## Adjusting the biaxial strain in the (001) plane to obtain a chosen volume per atom for Ba2ScBiO6 (P4/mmm)

This study searches for the biaxial strain in the (001) plane that brings the volume per atom of Ba2ScBiO6 (P4/mmm) to 15.55 Å³, to within 0.05 Å³, using PBEsol calculations in VASP. Only the settings 0, +1.5, +3 and +4.5 % were available for the runs.

The search begins at +4.5 %, with a result of 15.90 Å³.

At this point the result is too high. It is known that stretching a crystal usually gives it more volume. This points the search toward +3 %, where the value is 15.53 Å³.

This meets the target of 15.55 Å³ within the tolerance, so the search stops after two runs.

Between the runs, the value would equal 15.55 Å³ exactly at roughly +3.08 %, by interpolation.